### Finding the right pressure for a target density in HfAl (Cmcm)

For HfAl (Cmcm), I searched for the pressure that sets its density to 9.609 g/cm³, within 0.070 g/cm³, using PET-OMAD-S in UPET. I could only run the calculations at 0, 5, 10, 15 and 20 GPa, so the answer has to come from those settings.

I started at 0 GPa and got 9.200 g/cm³. So far the value was too low. It is well established that pressure raises the density, so the next setting to try was 5 GPa, and it gave 9.583 g/cm³. This falls within the tolerance, and I stopped there.